# Crystals of space group P4/mmm that contain silicon: selection by mean nearest-neighbour distance

Sought: a crystal, out of 11 crystals of space group P4/mmm that contain silicon, whose mean nearest-neighbour distance is within 0.0090 Å of 2.8776 Å. Method: PET-OMat-S. Program: UPET. One candidate per run. The mean atomic mass of each candidate is already known:

| candidate | mean atomic mass (u) |
|---|---|
| HfTaRu4Si4 | 87.61 |
| Ru2SiGe | 75.71 |
| Nb2SiN | 56.98 |
| Fe2CoSi | 49.68 |
| NiPdSi4 | 46.24 |
| PdIrSi2 | 88.70 |
| Co2NiSi3 | 43.47 |
| Ni2HgSi | 86.52 |
| InAg6Si | 98.77 |
| CoMoSi2 | 52.76 |
| CoSi | 43.51 |

In earlier results for crystals of space group P4/mmm that contain silicon, mean atomic mass and mean nearest-neighbour distance mostly rise together, with a higher mean atomic mass corresponding to a larger mean nearest-neighbour distance. Candidates are chosen accordingly.

1. Nb2SiN is taken first. Result: 2.4135 Å.
2. The value is below the target. The next candidate, PdIrSi2, has a higher mean atomic mass (88.70 u) and gives 2.6254 Å.
3. Since the result falls short of the target, the search turns to InAg6Si, whose mean atomic mass is higher, at 98.77 u. Its result is 2.8836 Å.

This is within the tolerance of the target, so this crystal is the one sought.